Identifying a crystal with a prescribed estimated Vickers hardness among crystals that contain indium

The goal was to identify which of 14 crystals that contain indium has an estimated Vickers hardness of 4.3 GPa to within 0.4 GPa. For this purpose, the estimated Vickers hardness was calculated with SevenNet-0 in SevenNet, one candidate after another. The table below lists the formation energy of each candidate, as known from earlier calculations.

| candidate | structure | formation energy (eV/atom) |
|---|---|---|
| InN | wurtzite | 0.0418 |
| GaIn5As2N4 | P31m | 0.1225 |
| In5SbAs2P2 | R3m | -0.1798 |
| Al3GaIn2N6 | P1 | -0.7825 |
| GaIn4AsP4 | R3m | -0.2365 |
| GaIn2As2P | I-4m2 | -0.2592 |
| Al3In3SbAs4P | Cm | -0.3321 |
| In3As2P | C222_1 | -0.2229 |
| Ga3InSb4 | Amm2 | -0.1270 |
| AlGa3InN5 | Imm2 | -0.5525 |
| Ga2InP3 | I-4m2 | -0.3397 |
| AlGa3In2P6 | P3m1 | -0.3675 |
| Al2In2SbAs3 | R3m | -0.2834 |
| Ga3InSb2As2 | Cm | -0.2104 |

Since earlier results for crystals that contain indium show that a lower estimated Vickers hardness is mostly found where the formation energy is higher, the search was directed accordingly.

1. The first candidate, GaIn2As2P, gives an estimated Vickers hardness of 3.5 GPa.
2. The value falls short of the target, and we therefore selected Al3In3SbAs4P, whose formation energy of -0.3321 eV/atom is lower. Its calculation gives 3.4 GPa.
3. The result for Al3In3SbAs4P did not follow the expected trend and moved away from the target, a reminder that the formation energy is not all that matters. The search went on from there. As the value lies below the target, the search continued with AlGa3In2P6, which has a lower formation energy of -0.3675 eV/atom and gives 4.3 GPa.

The crystal thus meets the target of 4.3 GPa within the tolerance and is the one the search was aimed at.